The lattice parameter a of Ga2SbAs (P3m1) should come to 4.44 Å, within 0.02 Å. The share of Ga replaced by In that achieves this is sought with PBE in VASP 6.6.1. The available settings are 0, 25, 50, 75 and 100 %, and nothing in between can be run.

Run one: 100 %, giving 4.53 Å. Already at an end of the range, the first run gave a value that is too high. That leaves settings on one side only. Next is 75 %, which gives 4.45 Å. This lies within the tolerance. Done in two runs.